To locate the biaxial strain in the (010) plane at which MnFe3 (Pmm2) attains a density of 9.497 g/cm³ within 0.020 g/cm³, we performed r2SCAN calculations in VASP at several settings. Within the present set of calculations, the setting can take only the values -1.6, -0.8, 0, +0.8 and +1.6 %, and values in between are not accessible.

The search opens with a run at 0 %, which gives 9.260 g/cm³. As the current result is too low and stretching a crystal usually lowers its density, the search continues on the side this indicates, with -1.6 %. That run gives 9.488 g/cm³. Since this falls inside the tolerance, the search ends, after two runs in total.